Search over 12 crystals of space group Pm that contain phosphorus for a minimum direct gap of 1.10 eV, to within 0.05 eV. Calculations: PBEsol in Quantum ESPRESSO, one crystal at a time. Formation energy for each candidate, from earlier calculations:

| candidate | formation energy (eV/atom) |
|---|---|
| AlGa2In3P6 | -0.321 |
| NaLaZn2Cd2P4 | -0.505 |
| GaIn2BP4 | -0.099 |
| Ga2Sb2As3P | -0.065 |
| Al2In4SbP5 | -0.258 |
| Al6AsP5 | -0.552 |
| Al2Ga2As3P | -0.392 |
| Al2GaInP4 | -0.428 |
| K2PNO6 | -1.589 |
| AlGaIn2P4 | -0.335 |
| Al4Ga4SbP7 | -0.423 |
| AlGaAsP | -0.422 |

For crystals of space group Pm that contain phosphorus, a higher formation energy has mostly gone with a smaller minimum direct gap in earlier results. This guides the choice here.

Run 1: Al6AsP5, with a minimum direct gap of 1.33 eV.

Result above target. Next candidate Al2GaInP4, whose formation energy of -0.428 eV/atom is higher. It gives 1.41 eV.

Against the rule of thumb, Al2GaInP4 ends up further from the target. Evidently the formation energy alone does not decide it. Continuing the search. Going to a higher formation energy because the value is too high: Al2In4SbP5, formation energy -0.258 eV/atom, result 0.26 eV.

From a linear estimate the target should lie at a formation energy of about -0.382 eV/atom. The nearest candidate still untried is Al2Ga2As3P, at -0.392 eV/atom, which gives 1.28 eV.

A straight line through the last two results puts the target at a formation energy of about -0.368 eV/atom. Nearest of those left is AlGaIn2P4, at -0.335 eV/atom, and it gives 1.12 eV.

This is the crystal sought (target 1.10 eV). Search stopped after five runs.